# Strain along [001] under uniaxial stress as a means to set the density of Ti2Si3Ge (C222)

This section finds the strain along [001] under uniaxial stress at which Ti2Si3Ge (C222) has a density of 4.847 g/cm³, within 0.006 g/cm³. The runs use MACE-MPA-0 in MACE 0.3.16. Runs are available only at -1.2, 0, +1.2 and +2.4 %.

The first run, at 0 %, gives 4.808 g/cm³. The next run uses -1.2 % and gives 4.848 g/cm³. This choice follows from the last result, which was too low, and from the fact that stretching a crystal usually lowers its density. That is within the tolerance, so no further run is needed.